# Thickness of a hydrogen-capped film with (001) faces and the ionisation energy of Ge (diamond)

The thickness of a hydrogen-capped film with (001) faces is sought at which the ionisation energy of Ge (diamond) comes to 5.134 eV, to within 0.030 eV. Runs use PBE with GPAW 26.7.0. Calculations are available only at 5.8, 10.1, 14.4 and 18.7 Å.

The search begins at 14.4 Å with a result of 4.583 eV. The value is below the target. With one point the direction is unknown, so the next run is at 10.1 Å, giving 4.776 eV. Since the last step fell short in the right direction, the search moves on to 5.8 Å. The result is 5.153 eV. This satisfies the tolerance. No more settings are tried.